The aim here is to find the strain along [100] under uniaxial stress at which the uniaxial stress of Hf2Ta3WC6 (C2) reaches 4.491 GPa, within 0.900 GPa. Calculations with PBE in GPAW provide the answer. Runs are available at -2, -1, +1 and +2 % and at no other settings.

At −2 %, the opening run comes out at −9.688 GPa. So far the result is too low. Physics offers a guide here: more stretching needs more tensile stress. Following that hint, the next run uses +1 % and yields 4.626 GPa. This result is close enough to the target of 4.491 GPa, and the search stops. Interpolation suggests that precisely 4.491 GPa corresponds to a setting of about +0.97 %.